Which of 12 crystals of three elements has a band gap within 0.080 eV of 2.133 eV? Candidates are calculated one by one with PBEsol+D3(BJ) in the unnamed plane-wave code. The mean atomic mass is already known for every candidate and is listed below.

\begin{tabular}{lr}
\hline
candidate & mean atomic mass (u) \\
\hline
HfTiSi2 (P2\_1/m) & 70.6 \\
AlCuS2 (P6\_3/mmc) & 38.7 \\
AlAgS2 (I-42d) & 49.7 \\
Mg2Al2Se5 (P-3m1) & 55.3 \\
HfTiC2 (Pmmn) & 62.6 \\
AlAgO2 (P6\_3/mmc) & 41.7 \\
AlAuS2 (P6\_3/mmc) & 72.0 \\
AgGaS2 (I-42d) & 60.4 \\
Mg2SnO4 (spinel) & 33.0 \\
Si2N2O (Cmc2\_1) & 20.0 \\
HfTiGe2 (P2\_1/m) & 92.9 \\
Sn2CO6 (C222) & 38.4 \\
\hline
\end{tabular}

The candidates are crystals of three elements. For such crystals of three elements, earlier results link a higher mean atomic mass with a smaller band gap in most cases. The choice relies on this link. The first calculation, for AlCuS2, yields a band gap of 1.177 eV. Below target. Next is Si2N2O, chosen for its lower mean atomic mass (20.0 u), with the result 5.094 eV. On a linear estimate, the target corresponds to a mean atomic mass of about 34.1 u. Among the candidates not yet tried, Mg2SnO4 is closest with 33.0 u. Its result is 2.100 eV. This is within the tolerance. The search ends after three runs with this crystal.